To find the biaxial strain in the (0001) plane that gives MoS2 (P6_3/mmc) a mean nearest-neighbour distance of 2.414 Å (within 0.002 Å), I ran GPAW 26.7.0 with PBE+D3(BJ) at several settings. Keep in mind that the settings are limited to 0, +1.2, +2.4 and +3.6 %.

The first run, at +3.6 %, gave 2.426 Å. The value so far is too high. We know that stretching a crystal usually moves its atoms apart. So I tried +2.4 % next. It gives 2.417 Å.

The last step moved toward the target without reaching it. A run further along, at 0 %, gave 2.399 Å. The target sits between what 0 % and +2.4 % gave. A run at +1.2 %, between them, gave 2.408 Å. Neither +1.2 % nor +2.4 % is within the tolerance, though 2.414 Å lies between their results. They are neighbours, so nothing is left to try. The nearer one is +2.4 %, at 2.417 Å. A linear estimate gives about +2.0 %.